The pressure at which Ge (diamond) reaches a target bulk modulus

The question here is which pressure gives Ge (diamond) a bulk modulus of 77 GPa, to within 1 GPa. Calculations with PBEsol, run in Quantum ESPRESSO, are used to answer it. Calculations are available only at the following settings: 0, 0.5, 1 and 2 GPa.

A first calculation at 0 GPa returns 68 GPa. The starting setting was the most extreme one available, and the value it produced was too low. It follows that the answer must lie among the settings on one side only. The next step therefore takes 1 GPa, with the result 73 GPa. Assuming a straight-line dependence through the last two runs, the target would be met at about 1.80 GPa. At 2 GPa, the nearest available setting, the result is 77 GPa. With this the target of 77 GPa is met within the tolerance, and the search is complete.

All runs of this procedure are summarised in the following table, in chronological order.

```
pressure (GPa)  bulk modulus (GPa)
0                               68
1                               73
2                               77
```